### Search among crystals that contain hafnium for a set maximum zone-centre phonon frequency without LO shift

The aim is to find, among 11 crystals that contain hafnium, one with a maximum zone-centre phonon frequency without LO shift of 440 cm⁻¹ to within 20 cm⁻¹. Each candidate is calculated in turn with PET-MAD-S 1.6 in UPET 0.3.1.

Below is the bulk modulus of each candidate, as obtained in earlier calculations.

```
candidate          bulk modulus (GPa)
HfNF (P-1)                      114.5
Hf2Mo3C5 (R-3m)                 269.9
Hf3Ti5Si8 (Pm)                  139.9
HfVSi2 (P2_1/m)                 159.8
HfTaNbC3 (Imm2)                 257.1
ZrHf2TiN4 (I-4m2)               225.6
HfTiSe4 (Imma)                   44.2
HfSnS4 (Imma)                    44.4
ZrHf5 (P-6m2)                    82.1
HfTi2C3 (I4/mmm)                224.2
HfMo2N3 (C2/m)                  275.1
```

For crystals that contain hafnium, earlier results link a higher bulk modulus to a higher maximum zone-centre phonon frequency without LO shift in most cases. Candidates are picked with this in mind.

The calculation for ZrHf2TiN4, the first candidate, yields a maximum zone-centre phonon frequency without LO shift of 548 cm⁻¹. To bring the value down, the next candidate has a lower bulk modulus. This is HfVSi2 at 159.8 GPa, giving 456 cm⁻¹. This crystal falls within the tolerance and is therefore the match. The search took two runs.